It is to be found which of 8 films with (100) faces reaches a surface energy of 0.399 J/m² to within 0.090 J/m². For this, PET-MAD-S 1.6 calculations in UPET 0.3.1 are run on one candidate at a time. The mean nearest-neighbour distance of each candidate, as known from earlier calculations, is listed in the following table.

```
candidate,crystal structure,film,mean nearest-neighbour distance (Å)
CdHg4Se5(100),I-4m2,4.4 Å,2.587
Hf4N3(100),I4/mmm,11.2 Å,2.211
TaTe4(100),P4/mcc,13.3 Å,2.888
ZrSi(100),Pnma,6.9 Å,2.557
TaNbAsP(100),Imm2,10.1 Å,2.497
HfTi2(100),C2/m,4.8 Å,2.699
Cd4HgTe4Se(100),Imm2,9.1 Å,2.726
Ir2B3(100),C2/m,20.9 Å,1.988
```

For films with (100) faces, it is known from earlier results that a larger mean nearest-neighbour distance mostly goes with a lower surface energy. Candidates are chosen with this in mind.

1. A first calculation was made for ZrSi(100), giving 2.568 J/m².
2. Since the result was too high, TaTe4(100) was chosen next for its larger mean nearest-neighbour distance of 2.888 Å. A value of 0.054 J/m² was obtained.
3. To bring the result up, a candidate with a smaller mean nearest-neighbour distance is needed. The next calculation is for HfTi2(100), with a mean nearest-neighbour distance of 2.699 Å, and gives 1.826 J/m².
4. That is too high, so the next candidate should have a larger mean nearest-neighbour distance: Cd4HgTe4Se(100), with a mean nearest-neighbour distance of 2.726 Å. It gives 0.257 J/m².

At this stage the search is considered complete, with no crystal found. The results so far, read together with the search rule, point to a mean nearest-neighbour distance between 2.699 Å and 2.726 Å. No untried candidate is located in that range. Of all the results, the one for Cd4HgTe4Se(100) came closest, at 0.257 J/m². The total effort amounted to four runs.